Using r2SCAN+D3(BJ) in VASP, we search for the strain along [11-20] under uniaxial stress that gives GeSiC2 (P-6m2) a mean nearest-neighbour distance of 1.8177 Å, within 0.0004 Å. At settings other than -1, -0.5, 0, +0.5 and +1 %, no runs could be done.

A first run at 0 % results in 1.8167 Å. Up to this point the value was too low. It is known that stretching a crystal usually moves its atoms apart, so the search moved to +1 % and obtained 1.8185 Å.

From a straight line through the last two runs, the target should be reached near +0.56 %. The run at +0.5 %, the nearest available setting, gives 1.8176 Å. This meets the target within the tolerance, which ended the search.